Which of 9 crystals that contain aluminium has an effective hole mass of 0.29 mₑ, within 0.02 mₑ, was determined by calculating the effective hole mass of the candidates one by one with PBE+rVV10L in VASP. All calculations were performed on geometries previously relaxed with PBE+D3(BJ).

The following table lists the candidates together with their band gap, taken from earlier calculations.

\begin{tabular}{lr}
\hline
candidate & band gap (eV) \\
\hline
Al4Se3S (P3m1) & 1.101 \\
Al3GaIn4Se4S4 (Pm) & 1.045 \\
AlGaIn2Se2S2 (Pm) & 0.962 \\
Al2AsPSe4S4 (P2) & 1.276 \\
AlGa3In4Se4S4 (Pm) & 0.745 \\
AlAsSe2S2 (P-4) & 1.139 \\
AlPSe2S2 (P-4) & 1.614 \\
Al2AsPSe4S4 (P-4) & 1.272 \\
AlInSeS (Pm) & 1.153 \\
\hline
\end{tabular}

For crystals that contain aluminium, earlier results indicate that the effective hole mass is mostly larger when the band gap is larger. This relation was applied in selecting the candidates.

1. Initially, Al3GaIn4Se4S4 was calculated, and its effective hole mass was found to be 0.32 mₑ.
2. This result is too high, so a crystal with a smaller band gap was chosen next: AlGaIn2Se2S2, whose band gap is 0.962 eV. It gave 0.29 mₑ.

This crystal matches the target of 0.29 mₑ within the tolerance and was accordingly taken as the result of the search.